In this exercise, the effective hole mass of 11 crystals that contain indium is calculated one at a time with optB88-vdW in VASP until one comes within 0.1 mₑ of 1.9 mₑ. Before these calculations, the structures had been relaxed with another method, PBEsol.

Known from earlier calculations, the minimum direct gap of each candidate is given in the following table.

| candidate | structure | minimum direct gap (eV) |
|---|---|---|
| Al5InSb6 | Pmm2 | 1.1 |
| NaInPI | R3m | 1.2 |
| Al5InP6 | Pmm2 | 1.5 |
| InF3 | R-3c | 4.4 |
| In2Te5 | I4/m | 0.8 |
| Ga2InBiO6 | R3 | 2.6 |
| ScInSi2O7 | C2 | 3.7 |
| Al5In3Sb8 | Cm | 0.7 |
| Al5InAs6 | Pmm2 | 1.3 |
| AlIn3P4 | P-43m | 1.2 |
| Al5In3P8 | Cm | 1.7 |

In earlier results for crystals that contain indium, crystals with a larger minimum direct gap mostly show a larger effective hole mass. That is the rule used here to select candidates.

The first candidate is Al5In3Sb8, with an effective hole mass of 0.1 mₑ.

With the value below the target, Ga2InBiO6 is chosen for its larger minimum direct gap of 2.6 eV. It yields 1.8 mₑ.

Here the search ends, since this is the crystal we wanted.